Here the question is which of 14 crystals of space group Cm that contain phosphorus reaches a density of 3.914 g/cm³ within 0.090 g/cm³, answered by calculating one candidate at a time with PET-OMAD-S in UPET 0.3.1. For each candidate, the known mean atomic mass is given in the following table.

| candidate | mean atomic mass (u) |
|---|---|
| AlGa2In3As3P3 | 69.0 |
| Ga3In3As2P4 | 68.9 |
| Ga5In2Sb5P2 | 89.2 |
| Al4GaIn3As2P6 | 53.6 |
| Al3SbAsP | 51.4 |
| Ga4B3P7 | 37.7 |
| In3SbAsP | 95.4 |
| AlGa6As5P2 | 63.0 |
| Ga6SbAs3P2 | 68.9 |
| Ga3SbAsP | 72.8 |
| In6SbP5 | 80.5 |
| Al4Ga4P7N | 38.6 |
| Al2AsP | 40.0 |
| B2PN | 16.7 |

Since, for crystals of space group Cm that contain phosphorus, a higher mean atomic mass has mostly been found together with a higher density, this trend served as a guide for the choice.

Calculation starts with AlGa6As5P2, which gives 4.764 g/cm³.

The value lies above the target. The search therefore moves to Al2AsP, whose mean atomic mass of 40.0 u is lower, and obtains 3.070 g/cm³.

From a straight line through the two most recent results, the target corresponds to a mean atomic mass of roughly 51.5 u. The nearest remaining candidate, Al3SbAsP (51.4 u), gives 3.575 g/cm³.

Next, Al4GaIn3As2P6 is chosen, since its mean atomic mass of 53.6 u lies nearest to 59.1 u, where a straight line through the last two results meets the target. It gives 3.910 g/cm³.

This matches 3.914 g/cm³ within the tolerance, and the search ends with this crystal.